Among 12 crystals of space group R-3m that contain oxygen, we look for one whose longitudinal speed of sound comes to 6.89 km/s, with a tolerance of 0.10 km/s. We compute the longitudinal speed of sound candidate by candidate, using LDA in VASP.

The following table gives the mean atomic mass for each candidate, which is known before the search.

| candidate | mean atomic mass (u) |
|---|---|
| NaRhO2 | 39.5 |
| CuScO2 | 35.1 |
| AlCuO2 | 30.6 |
| AlGaAu2O4 | 69.3 |
| RbKSn2O3 | 58.6 |
| Mg3ZnO4 | 25.3 |
| NaCoO2 | 28.5 |
| NaInO2 | 42.5 |
| Ba2Pt3O8 | 76.0 |
| SrCaO2 | 39.9 |
| SrMgO2 | 36.0 |
| Ca2Pt3O8 | 61.0 |

Earlier results for crystals of space group R-3m that contain oxygen show that those with a higher mean atomic mass mostly have a lower longitudinal speed of sound. I use this to guide the choice. For the first candidate, AlCuO2, we obtain 7.71 km/s. This is above the target, so we pick a crystal with a higher mean atomic mass next: NaRhO2, with a mean atomic mass of 39.5 u. It gives 6.21 km/s. We fit a straight line to the last two results and obtain a mean atomic mass of about 35.5 u for the target. The closest remaining candidate, CuScO2 with 35.1 u, gives 6.86 km/s. The result falls within the tolerance, so this is the crystal the search is after.